Calculations with PBE in the unnamed code are used to find at which biaxial strain in the plane normal to [001] the width of the top valence band of Se (P3_121) equals 1.27 eV, within 0.01 eV. Calculations are available only at -0.57, 0, +0.95 and +3.4 %.

Starting at +3.4 %, the result is 1.03 eV.
At the first setting, which lies at the edge of the range, the value was too low. The search continues on the only side left, with 0 %, and the result is 1.27 eV.
The result is within the tolerance, and with that the search is complete after two runs.